This search covers 11 crystals with the fluorite structure and targets a lattice parameter a of 4.70 Å within 0.03 Å. The lattice parameter a is calculated for each candidate in turn, with MS2 in GPAW 26.7.0. Each candidate's mean atomic mass is already available, as shown below.

| candidate | mean atomic mass (u) |
|---|---|
| MgH2 | 9 |
| GeF2 | 37 |
| SrF2 | 42 |
| AuGe2 | 114 |
| CdF2 | 50 |
| PbF2 | 82 |
| NiSi2 | 38 |
| LiAl2 | 20 |
| SnF2 | 52 |
| CaF2 | 26 |
| ZrS2 | 52 |

For crystals with the fluorite structure, earlier results suggest that the lattice parameter a is mostly larger where the mean atomic mass is higher, and the search follows this trend.

The first candidate is PbF2, with a lattice parameter a of 5.91 Å. To bring the value down, the search moves to a lower mean atomic mass and takes MgH2 (9 u), which gives 4.71 Å. That matches the target of 4.70 Å, so this is the crystal sought.